Using MACE-MPA-0 in MACE, we search for the pressure at which the density of BaS (rock salt) equals 4.164 g/cm³ to within 0.010 g/cm³. In answering this, we are restricted to the settings at which a run can be made, namely 0, 1, 2 and 3 GPa.

Our first run is made at 3 GPa and returns 4.430 g/cm³.

To correct a value that is too high, we use the fact that pressure raises the density. It points to 2 GPa as the next setting, for which we find 4.347 g/cm³.

If we draw a straight line through the last two results, it meets the target at roughly -0.2 GPa. We therefore run at 0 GPa, the closest setting available, and obtain 4.167 g/cm³.

That falls within the tolerance, so no further runs are needed, and the search is complete after three runs.